Calculations with PET-OMAD-S in UPET 0.3.1 are run on one candidate at a time to find which of 8 crystals of the CsCl type has a volume per atom of 26.9 Å³, within 0.6 Å³.

The following table lists the candidates together with their mean atomic masses, which were available beforehand.

| candidate | mean atomic mass (u) |
|---|---|
| CsRb | 109 |
| LiHg | 104 |
| ScIr | 119 |
| LiAu | 102 |
| MgPd | 65 |
| RuGe | 87 |
| VCr | 51 |
| TlBi | 207 |

The choice of candidates followed a trend seen in earlier results for crystals of the CsCl type, where a higher mean atomic mass mostly comes with a larger volume per atom. The first candidate is LiAu, which gives 14.3 Å³. The result is too low. A crystal with a higher mean atomic mass is chosen next, namely ScIr, with 119 u, and the calculation gives 16.2 Å³. Being below the target, this calls for a higher mean atomic mass. The next candidate is therefore TlBi, whose mean atomic mass of 207 u leads to 29.4 Å³. For this search, the expected mean atomic mass lay between 119 u and 207 u, as indicated by the results so far and by the rule used to choose candidates. Since no untried candidate has a mean atomic mass in that window, the search was ended there. The closest value came from TlBi, at 29.4 Å³.